This search targets a lattice parameter a of 5.8552 Å (within 0.0090 Å) for GaInAs2 (P-4m2), varying the share of In replaced by Al. All runs use PBEsol in the unnamed plane-wave code. Runs can be performed at 0, 33.3, 66.7 and 100 %, but not at any intermediate setting.

A first run at 100 % gives 5.6697 Å. The first run used an end setting of the range and gave a value that is too low, so only settings on one side remain. We therefore continue with 33.3 %, which gives 5.7918 Å. We moved in the right direction but fell short, and try 0 % next. It gives 5.8585 Å. This matches the target of 5.8552 Å within the tolerance, so the search ends. To hit 5.8552 Å exactly, interpolation suggests a setting of about 1.6 %.